The question is at which strain along [001] under uniaxial stress the density of RuB2 (Pmmn) reaches 7.535 g/cm³, within 0.007 g/cm³. It is answered by r2SCAN calculations in the unnamed code. Only the settings -1, 0, +1 and +2 % can be used for the runs.

The search is started at 0 %, where 7.576 g/cm³ results. Because stretching a crystal usually lowers its density, a value that is too high indicates on which side the next setting should lie. The setting +2 % was taken and yielded 7.484 g/cm³. The last two runs are joined by a straight line, which meets the target at about +0.9 %. The nearest setting, +1 %, gives 7.530 g/cm³. Since the tolerance is satisfied, the search stops at this point, after three runs.